Which of the crystals of space group P-6m2 that contain silver has the wanted density

The task is to find, among 13 crystals of space group P-6m2 that contain silver, one with a density of 4.90 g/cm³ ± 0.30 g/cm³. Candidates are calculated one by one with r2SCAN in the unnamed code.

The mean atomic mass of each candidate is already known:

| candidate | mean atomic mass (u) |
|---|---|
| TiAgPt2 | 136 |
| Y6MgAg | 83 |
| Al3Ag | 47 |
| AgPd2Sn | 110 |
| ScZrAg6 | 98 |
| Al2CuAg | 56 |
| Ag3Ir | 129 |
| InCu2Ag | 87 |
| AgAu2Sn | 155 |
| Y6ZnAg | 88 |
| In2Ni3Ag | 86 |
| In7Ag | 114 |
| Cs3Ag3Bi2 | 143 |

Earlier results on crystals of space group P-6m2 that contain silver give a trend. Where the mean atomic mass is higher, the density is mostly higher. The choice of candidate follows it.

AgAu2Sn goes first and gives 11.86 g/cm³. The value is too high. So the next pick is Y6MgAg, whose mean atomic mass is lower, at 83 u. It gives 4.76 g/cm³. This is the crystal that was sought. The search ends.